In this example we search for a value of the pressure. At that value, the lattice parameter b of W4Si7Ge (Amm2) should be 4.548 Å, give or take 0.003 Å. We use r2SCAN in the unnamed code for every run. Keep in mind that only a few settings are available. They are 0, 2, 4 and 8 GPa.

The first run is at 8 GPa. It gives 4.508 Å. The current value is too low. Here the physics helps, since pressure usually shortens the lattice parameters. The next setting is therefore 2 GPa. It gives 4.548 Å. The result is close enough to the target of 4.548 Å. We can stop the search now.